Among 8 crystals of space group Cm, we are looking for one whose transverse speed of sound is 1.74 km/s, to within 0.06 km/s. Each candidate is calculated in turn with PET-MAD-S 1.6 in UPET 0.3.1.

For each candidate, the volume per atom is already known from earlier calculations. The values are collected in the following table.

```
candidate     volume per atom (Å³)
Y3ScGa2N6                     15.0
W2MoN3                        10.1
In2TeS                        29.1
Na2HgSiTeSe3                  28.0
Al4Cd2Se5S3                   21.5
Al5Ga3As4N4                   16.6
Ca2Mg4As3N                    21.0
In5Ag4Sn3                     22.9
```

Earlier results show that, for crystals of space group Cm, the transverse speed of sound is mostly lower where the volume per atom is larger. This is the rule we use to pick candidates. First up is Al4Cd2Se5S3. Its transverse speed of sound is 2.60 km/s. The value lies above the target, so we turn to In2TeS, whose volume per atom of 29.1 Å³ is larger. It comes out at 1.72 km/s. The search ends with In2TeS, whose result of 1.72 km/s meets the target of 1.74 km/s after two runs.